# Selection of crystals of four elements by band gap on the k-point mesh

Which of 10 crystals of four elements has a band gap on the k-point mesh of 1.30 eV, to within 0.08 eV? To answer this, the band gap on the k-point mesh is calculated for individual candidates in turn, using PBE+U in VASP. Gaps under 0.1 eV are given as zero. The table below lists the formation energy of each candidate, as known from earlier calculations.

| candidate | structure | formation energy (eV/atom) |
|---|---|---|
| SrCa2Co2O6 | I4/mmm | −2.350 |
| Gd2Cu4Au2As5 | I4/mmm | −0.365 |
| BaYCo4O7 | Cmc2_1 | −2.120 |
| Rb2CoGe2O6 | C222_1 | −2.022 |
| KCoAgO2 | P-1 | −1.028 |
| BaLiMnF6 | Cc | −3.384 |
| NaLiV3O7 | Fmmm | −2.446 |
| MnCrSnO4 | P2_12_12_1 | −1.881 |
| Li5Fe2Ni5O12 | C2 | −1.609 |
| TlNiSbO4 | R-3 | −1.441 |

Previous results for crystals of four elements suggest that a higher formation energy is mostly accompanied by a smaller band gap on the k-point mesh. The next candidate is chosen on this basis. A first calculation, for Li5Fe2Ni5O12, gives 0.00 eV. To raise the result, the next crystal has a lower formation energy: NaLiV3O7, at −2.446 eV/atom. Its calculation gives 1.53 eV. A straight line through the last two results puts the target at a formation energy of about −2.320 eV/atom. Of the remaining candidates, SrCa2Co2O6 comes nearest (−2.350 eV/atom), and it gives 1.26 eV. This is the crystal in question, and no further candidates are examined.